To determine the pressure that gives Al2O3 (R-3c) a density of 4.089 g/cm³ (within 0.010 g/cm³), I performed calculations with PET-MAD-S 1.6+D3(BJ) in UPET 0.3.1. The available data are limited to the settings 0, 5, 10, 15 and 20 GPa.

A first calculation at 15 GPa yields 4.239 g/cm³. The value so far is too high. Since pressure raises the density, I move to 5 GPa, which gives 4.093 g/cm³. With 4.093 g/cm³ at 5 GPa, the target is reached, after two runs in all.